Among 16 crystals of space group Amm2, one with a maximum zone-centre phonon frequency without LO shift of 502.80 cm⁻¹ is sought, within 20.00 cm⁻¹. The candidates are calculated one by one with PET-OMat-S in UPET. The following values of the bulk modulus were calculated earlier. There is one per candidate.

| candidate | bulk modulus (GPa) |
|---|---|
| MgZnCd2Te4 | 35.8 |
| TiVSi4 | 141.9 |
| Ta2VCN2 | 278.7 |
| MgSn3O4 | 61.4 |
| IrMoO5 | 180.5 |
| TiTaNb2Rh4 | 210.2 |
| Si7C | 96.1 |
| Ba2AlSb | 27.9 |
| MnWB2 | 276.3 |
| Co5PtSi3 | 185.7 |
| Ni2CuSn | 148.1 |
| Cr2WB3 | 287.3 |
| Al2B2AsP3 | 106.1 |
| Al4CoNiPt2 | 164.6 |
| Zr2CoAg | 110.4 |
| AlGa7Ag4 | 64.3 |

Earlier results for crystals of space group Amm2 show a trend. Those with a higher bulk modulus mostly have a higher maximum zone-centre phonon frequency without LO shift. This trend guides the choice of candidates.

The first crystal tried is Si7C, with a maximum zone-centre phonon frequency without LO shift of 629.41 cm⁻¹. The value is too high. The next crystal, MgSn3O4, has a lower bulk modulus of 61.4 GPa. The result is 499.64 cm⁻¹. This crystal reaches 502.80 cm⁻¹ within the tolerance. The search stops here.